## The strain along [0001] under uniaxial stress at which Al2InBP4 (P3m1) reaches the wanted volume per atom

The volume per atom of Al2InBP4 (P3m1) should come to 19.63 Å³, within 0.01 Å³. I searched for the strain along [0001] under uniaxial stress that does this, using r2SCAN in VASP. The calculations can only be done at -0.75, 0, +0.75 and +1.5 %, so those are the values to pick from.

At 0 %, the result was 19.55 Å³.

We are too low at this point. It is known that stretching a crystal usually gives it more volume. That points to +0.75 %, which gives 19.63 Å³.

This lies within the tolerance of the target. The search took two runs.